### The density of crystals of space group P4/mmm and the search for a match

There are 14 crystals of space group P4/mmm to choose from. We want one with a density of 2.984 g/cm³, give or take 0.300 g/cm³. Each candidate is calculated in turn with MS2 in VASP 6.6.1. The table below gives the mean atomic mass of each candidate, which is known in advance.

| candidate | mean atomic mass (u) |
|---|---|
| ZnNi | 62.04 |
| AgBiTe2 | 143.01 |
| NbAl3Ni2 | 48.54 |
| TiIn | 81.34 |
| ZrNbCN | 52.54 |
| AlRu3Mo2 | 87.02 |
| TiNbCN | 41.70 |
| Ca3BN3 | 24.72 |
| Sr2HfRuO6 | 55.08 |
| HfNbCN | 74.35 |
| CuAg | 85.71 |
| SnPbF4 | 66.98 |
| Ca2SnPI3 | 87.22 |
| TiTaRu2 | 107.74 |

A rule of thumb guides the next pick. In earlier results for crystals of space group P4/mmm, those with a higher mean atomic mass mostly have a higher density. First up is AlRu3Mo2, with a density of 10.289 g/cm³. That is too high. So the next crystal should have a lower mean atomic mass. We pick TiNbCN, with 41.70 u. It gives 6.590 g/cm³. Too high. Ca3BN3 has a lower mean atomic mass, namely 24.72 u, so it comes next. It gives 2.792 g/cm³. The result is within the tolerance of the target value. This crystal is the answer.